We are looking for a crystal among 10 crystals of two elements whose shear modulus is 26.62 GPa, to within 1.00 GPa. Each candidate is calculated with rSCAN in GPAW, one after the other. We start from the volume per atom of each candidate, which earlier calculations provide:

```
candidate	structure	volume per atom (Å³)
BaO	rock salt	21.5
PbSe	rock salt	29.4
BaCl2	fluorite	33.1
RbI	rock salt	50.7
AlAs	zinc blende	22.9
LaZn	CsCl type	26.4
BaS	rock salt	33.3
InAs	zinc blende	28.4
AlSb	zinc blende	29.3
CuI	zinc blende	27.7
```

Earlier results for crystals of two elements show that those with a larger volume per atom mostly have a lower shear modulus. We use this to guide the choice of candidates.

For the first candidate, AlAs, the result is 45.11 GPa.

The target lies lower, so we went to a crystal with a larger volume per atom: BaS, at 33.3 Å³, which gives 26.45 GPa.

This crystal meets the target within the tolerance, so no further candidates were needed after two runs.